Goal: find the biaxial strain in its plane at which Pt4SeS7 (single layer) has a film height of 2.63 Å (±0.01 Å). All runs used MACE-MPA-0 in MACE. Runs are only available at 0, +0.5, +1 and +2 %.

First run at 0 %, result 2.71 Å. The value from the first run, at the edge of the available settings, is too high. That leaves one direction only, and +0.5 % gives 2.69 Å. A linear estimate from the last two runs points to about +2.00 %, so I ran the nearest setting, +2 %: 2.63 Å. That meets the target of 2.63 Å within the tolerance, so no further runs are needed.